We searched for the biaxial strain in the (0001) plane that brought the birefringence of LiO (P6_3/mmc) to 0.323, within 0.001, using LDA calculations performed with Quantum ESPRESSO 7.5. Structural relaxation had been carried out beforehand with PBEsol, and those structures were used without change. The grid of settings comprised -1.5, -0.75, 0, +0.75 and +1.5 % only.

The search began at 0 %, where the value was 0.333. The value was too high. To establish which way to proceed, a second run was carried out at +1.5 %, with the result 0.321. With the target between the values obtained at 0 % and +1.5 %, a run at the intermediate setting +0.75 % was performed, yielding 0.327. Although the target of 0.323 fell between the results of the adjacent settings +0.75 % and +1.5 %, neither was within the tolerance. The nearest result was 0.321, obtained with +1.5 %. Interpolating linearly gave an estimate of about +1.25 % for the target.